### The mean nearest-neighbour distance of YIn3 (Cu3Au type) as a function of biaxial strain in the (001) plane

Calculations with LDA, run in VASP, are used to locate the biaxial strain in the (001) plane at which the mean nearest-neighbour distance of YIn3 (Cu3Au type) comes to 3.195 Å, with a tolerance of 0.001 Å. Calculations are available at 0, +0.5, +1 and +1.5 % and at no other settings.

We begin at 0 %, where the calculation yields 3.192 Å. The value so far is too low. Since stretching a crystal usually moves its atoms apart, the next setting is +0.5 %, which gives 3.196 Å. This lies within the tolerance of the target, and the search ends after two runs.